Aim of these runs: find the biaxial strain in the (010) plane at which the band gap of GeSnSe2 (Pmn2_1) comes to 0.964 eV within 0.030 eV. Method: r2SCAN+rVV10, program: VASP 6.6.1. The geometries come from an earlier relaxation with rev-vdW-DF2. My calculations are restricted to 0, +1.2, +2.4 and +3.6 %, so the answer has to come from those runs.

Starting point: +3.6 %, giving 1.085 eV.

My first run was at one end of the range of settings, and its value came out too high. That leaves only settings on one side, so I ran +2.4 % next. It gives 0.960 eV. That is within the tolerance, so I stop here after two runs.